Finding the pressure that gives AlB3N4 (Imm2) a chosen volume per atom

The aim is to set the pressure so that AlB3N4 (Imm2) reaches a volume per atom of 9.683 Å³, to within 0.080 Å³. Calculations with PET-MAD-S 1.6+D3(BJ) in UPET are used for this. Runs are only possible at 0, 1.5, 3 and 6 GPa.

At 0 GPa, the starting point, the value is 10.823 Å³.

The current value is too high. It is known that pressure lowers the volume per atom. This points towards 1.5 GPa, which gives 10.198 Å³.

Fit a straight line to the last two points. It meets the target at about 2.7 GPa. So the next run is at 3 GPa, the nearest setting, and gives 9.687 Å³.

That lies within the tolerance. The search is complete after three runs.